**Finding the biaxial strain in the (001) plane that gives TiCu (P4/nmm) a chosen mean nearest-neighbour distance**

The task was to set the biaxial strain in the (001) plane so that TiCu (P4/nmm) had a mean nearest-neighbour distance of 2.560 Å, within 0.001 Å. Calculations with LDA in CP2K answered it. We could run the calculations at 0, +0.75, +1.5 and +2.25 % and at no other settings.

The first run was at 0 %. It gave 2.543 Å. The current value was too low. The next step followed from the fact that stretching a crystal usually moves its atoms apart. We chose +1.5 %. It gave 2.560 Å. That met the tolerance. The search was over after two runs.